## Tuning the lattice parameter c of ZrTiSiGe (Pm) by pressure

We search for the pressure that brings the lattice parameter c of ZrTiSiGe (Pm) to 6.89 Å within 0.01 Å, using MACE-MPA-0 in MACE 0.3.16. Runs are available at 0, 3, 6, 9 and 12 GPa and at no other setting.

The first run, at 0 GPa, gives 6.94 Å. The value so far is too high. Since pressure usually shortens the lattice parameters, the search moves to 6 GPa, which gives 6.84 Å. From the last two runs, a linear estimate puts the target at about 3.0 GPa. The run at 3 GPa, the nearest available setting, returns 6.89 Å. The result lies within the tolerance, which ends the search after three runs.